Matching a required transverse speed of sound within a set of crystals that contain lanthanum

Our goal is a crystal with a transverse speed of sound of 1.959 km/s, allowing 0.040 km/s either way. There are 9 crystals that contain lanthanum to choose from, and each calculation, done with PBEsol in the unnamed plane-wave code, covers one of them.

The table below lists the volume per atom of each candidate, known from earlier calculations.

| candidate | structure | volume per atom (Å³) |
|---|---|---|
| LaPdSb2 | P4/nmm | 24.823 |
| NaLaTi2O6 | P4/mmm | 11.537 |
| LaSb | rock salt | 33.583 |
| LaFe2As2 | I4/mmm | 16.666 |
| La2TaNbS8 | C2 | 22.642 |
| La2HSe2F | P-6m2 | 19.737 |
| LaAuPb | P6_3mc | 26.309 |
| LaBi2ClO4 | P4/mmm | 17.422 |
| LaCuAuGe2 | I-4m2 | 18.999 |

For crystals that contain lanthanum, earlier results show the volume per atom and the transverse speed of sound mostly moving in opposite directions, so a larger volume per atom suggests a lower transverse speed of sound. That guides our choice.

Our first calculation is for LaCuAuGe2, and it gives a transverse speed of sound of 2.102 km/s. Too high a result points to a larger volume per atom, and La2HSe2F, at 19.737 Å³, is calculated next, yielding 2.776 km/s. This time the rule of thumb failed: La2HSe2F took us further from the target. The volume per atom alone does not decide the outcome. Since the result exceeds the target, the next candidate has a larger volume per atom. This is LaAuPb (26.309 Å³), which gives 1.773 km/s. A straight line through the last two results puts the target at a volume per atom of about 25.090 Å³. Of the remaining candidates, LaPdSb2 comes nearest (24.823 Å³), and it gives 1.972 km/s. So this crystal is the one we were looking for.